We search for the pressure that brings the density of MgAgSb (half-Heusler) to 6.511 g/cm³ within 0.020 g/cm³, using PBEsol in CP2K. Runs are available at 0, 1.5, 3 and 6 GPa and at no other setting.

At 3 GPa, the first calculation yields 6.282 g/cm³.

With the value too low, the study turns to the side that the physics favours, because pressure raises the density. It runs 6 GPa and obtains 6.511 g/cm³.

The value is close enough to the target, so the search concludes after two runs.